Biaxial strain in its plane as a control on the mean nearest-neighbour distance of WSeS (single layer)

This search targets a mean nearest-neighbour distance of 2.439 Å, within 0.001 Å, for WSeS (single layer). The variable is the biaxial strain in its plane, and PBEsol calculations in VASP 6.6.1 supply each value. Runs are available at -1.5, -0.75, 0, +0.75 and +1.5 % and at no other settings.

A first run at 0 % returns 2.443 Å.
The current result is too high, and stretching a crystal usually moves its atoms apart. The next run therefore uses -1.5 % and yields 2.435 Å.
A straight line through the last two runs reaches the target at about -0.75 %. The nearest available setting is -0.75 %, and it gives 2.439 Å.
The value now falls within the tolerance, which ends the search after three runs.